At which pressure does the volume per atom of Zr2Ni (I4/mcm) reach 17.284 Å³, within 0.040 Å³? Calculations with PBEsol in VASP answer this. Only the values 0, 1.5, 3 and 6 GPa can be sampled in the calculations.

The first run, at 6 GPa, gives 16.952 Å³. The value so far is too low. We know that pressure lowers the volume per atom. The next run therefore used 1.5 GPa. It gave 17.495 Å³. A straight line through the last two runs reaches the target at about 3.2 GPa. The nearest available setting is 3 GPa, which gives 17.305 Å³. This is within the tolerance of the target. The search ends here.

All runs described above are listed below in the order they were made.

```
pressure (GPa)  volume per atom (Å³)
6                             16.952
1.5                           17.495
3                             17.305
```